# Candidates for a given volume per atom among crystals that contain lithium

The question addressed is which of 14 crystals that contain lithium has a volume per atom of 9.79 Å³, within 0.50 Å³. The volume per atom is calculated one candidate at a time with PET-MAD-S 1.6 in UPET. The table below lists the known mean atomic mass of each candidate.

| candidate | structure | mean atomic mass (u) |
|---|---|---|
| Li2PdPt2SN8 | C2/m | 46.76 |
| LiAlH4 | I4_1/a | 6.33 |
| NaLi3F4 | Pm-3m | 14.98 |
| Li4MgHg2Ge | R3m | 65.73 |
| Li2CuAs | Heusler | 38.09 |
| Li3WBr6 | Fm-3m | 68.41 |
| Li2AuSn | F-43m | 82.39 |
| Li2InPb | I4/mmm | 83.97 |
| LiAgB2H8 | P3m1 | 12.04 |
| LiGa | Fd-3m | 38.33 |
| LiAg3H4F8 | R-3m | 30.41 |
| Li2HN | R3m | 7.22 |
| CsLiMoO4 | I-4 | 42.83 |
| Cs2LiGaHF5 | Cm | 43.85 |

For crystals that contain lithium, it is known from earlier results that a higher mean atomic mass mostly goes with a larger volume per atom. Candidates are chosen with this in mind.

A first calculation was made for CsLiMoO4, giving 20.32 Å³.

That is too high, so the next candidate should have a lower mean atomic mass: LiAlH4, with a mean atomic mass of 6.33 u. It gives 8.90 Å³.

The linear estimate based on the last two results is a mean atomic mass of about 9.17 u. Since Li2HN, with 7.22 u, comes nearest among the remaining candidates, it was chosen, and 8.27 Å³ was found.

The result for Li2HN moved away from the target, against the rule of thumb, so the mean atomic mass is evidently not all that counts. The search was continued. To bring the result up, a candidate with a higher mean atomic mass is needed. The next calculation is for NaLi3F4, with a mean atomic mass of 14.98 u, and gives 9.39 Å³.

This is the crystal that was looked for, and no further candidates are examined. In total, four runs were required.